Biaxial strain in the (0001) plane as a route to a target strain normal to the plane in CrMo3N4 (P-6m2)

At which biaxial strain in the (0001) plane does the strain normal to the plane of CrMo3N4 (P-6m2) reach -0.834 %, within 0.080 %? Calculations with PBE in VASP answer this. Runs could be performed at -1.6, -0.8, +0.8 and +1.6 % and at no other settings.

At -1.6 %, the first run yields 0.842 %. Here the value was too high, and a crystal that is stretched in a plane usually gets thinner across it. The next setting chosen on that basis was -0.8 %, giving 0.418 %. A straight line through the last two runs reaches the target at about +1.56 %. The nearest available setting is +1.6 %, which gives -0.836 %. Since this is within the tolerance of the target value, the search was complete after three runs.

In the table that follows, the runs discussed above are given in chronological order.

| strain (%) | normal strain (%) |
|---|---|
| -1.6 | 0.842 |
| -0.8 | 0.418 |
| 1.6 | -0.836 |